In this example we ask which of 13 germanium-doped crystals that contain tellurium has a change in volume per atom of -1.698 %, within 0.100 %. The change in volume per atom is calculated for one candidate at a time, using r2SCAN+rVV10 in the unnamed plane-wave code. The following table gives the distance to the site's neighbours for every candidate. These values were obtained in earlier calculations.

| candidate | crystal structure | defect | mean distance to neighbours (Å) |
|---|---|---|---|
| As2Te3 | C2/m | Ge-doped, cell of 30 atoms | 2.877 |
| Sb2TeSe2 | R3m | Ge-doped, cell of 35 atoms | 2.849 |
| SnSb4Te7 | P-3m1 | Ge-doped, cell of 36 atoms | 3.028 |
| HgTe | zinc blende | Ge-doped, cell of 32 atoms | 2.866 |
| Bi3SbTe5Se | Cm | Ge-doped, cell of 40 atoms | 3.003 |
| Bi4Sb2Te8S | C2/m | Ge-doped, cell of 30 atoms | 3.038 |
| Sn2Sb2Te4S | P-3m1 | Ge-doped, cell of 36 atoms | 3.036 |
| LaBiTeO2 | I4mm | Ge-doped, cell of 25 atoms | 2.453 |
| MgTe | wurtzite | Ge-doped, cell of 36 atoms | 2.725 |
| ZnTe | wurtzite | Ge-doped, cell of 36 atoms | 2.849 |
| Sb2Te2Se | R-3m | Ge-doped, cell of 35 atoms | 2.938 |
| WTe2 | P6_3/mmc | Ge-doped, cell of 24 atoms | 2.492 |
| Al4TeSeS2 | P3m1 | Ge-doped, cell of 32 atoms | 2.598 |

For germanium-doped crystals that contain tellurium, earlier results suggest a simple rule: where the distance to the site's neighbours is larger, the change in volume per atom is mostly smaller. We let this rule guide the search.

1. To begin with, we calculate Ge-doped HgTe and find a change in volume per atom of 0.557 %.
2. Since the value is too high, the next candidate should have a larger distance to the site's neighbours. We take Ge-doped Sn2Sb2Te4S (3.036 Å) and find -1.771 %.

This crystal therefore meets the target of -1.698 %, and the search is complete. It took two runs.